At which biaxial strain in the (10-10) plane does Na2BrCl (R-3m) reach a minimum direct gap of 4.001 eV, within 0.020 eV? PBEsol calculations in FLEUR MaX-R8.1 answer this. Each structure was first relaxed with PBE. The calculations can be run at -1, 0, +1 and +2 % and at no other setting.

A first run at -1 % yields 4.056 eV. With the extreme setting the value is too high, which leaves settings on one side only. 0 % comes next and gives 4.034 eV. Not far enough yet. Further on, at +1 %, the result is 3.957 eV. The search ends without a match. The results for 0 % and +1 % enclose 4.001 eV, yet both miss the tolerance, 0 % being closer with 4.034 eV. A straight line gives about +0.4 %.